**Picking from films with (11-20) faces a crystal with the right ionisation energy**

To find a crystal with an ionisation energy of 5.05 eV (within 0.06 eV) among 14 films with (11-20) faces, I ran PBE calculations in Quantum ESPRESSO, one candidate after another. Earlier calculations already give us the band gap for every candidate, listed here:

| candidate | crystal structure | film | band gap (eV) |
|---|---|---|---|
| LiCuHBr(11-20) | R3m | 5.6 Å | 2.37 |
| ZnSiN2(11-20) | P3m1 | 4.6 Å | 1.14 |
| YAgF4(11-20) | R-3m | 7.9 Å | 2.70 |
| Al2GaSb3(11-20) | P3m1 | 4.4 Å | 1.29 |
| CsKBr2(11-20) | R-3m | 7.4 Å | 3.53 |
| AlBAs2(11-20) | R3m | 7.4 Å | 0.72 |
| HfAlN2F(11-20) | P-6m2 | 11.6 Å | 0.59 |
| Si5Sn(11-20) | P3m1 | 8.0 Å, H-capped | 1.20 |
| Cd4Te3Se(11-20) | R3m | 4.6 Å | 1.89 |
| Al4InAs2P3(11-20) | R3m | 4.0 Å | 2.08 |
| MgSiN2(11-20) | P3m1 | 7.8 Å | 1.71 |
| AlAs(11-20) | wurtzite | 6.1 Å | 1.00 |
| Al2PN(11-20) | R3m | 5.2 Å | 0.85 |
| CsSbF6(11-20) | R-3 | 4.1 Å | 5.33 |

Within films with (11-20) faces, earlier results point to a higher ionisation energy for those with a larger band gap in most cases, so I used that as a guide.

The first candidate was ZnSiN2(11-20), with an ionisation energy of 5.61 eV. That is too high, so the next candidate had a smaller band gap: HfAlN2F(11-20), at 0.59 eV. It gave 4.05 eV. A linear estimate based on the last two runs points to a band gap of about 0.94 eV, so I took AlAs(11-20), whose band gap of 1.00 eV is the nearest remaining. It gave 5.45 eV. Going by a straight line through the last two results, the target should lie at a band gap near 0.88 eV. I chose Al2PN(11-20) (0.85 eV), the closest of those not yet tried, and got 5.20 eV. Since the result is above the target, I picked AlBAs2(11-20), whose band gap is smaller, at 0.72 eV. It came out at 5.10 eV. So this is the crystal in question, and the search ended after five runs.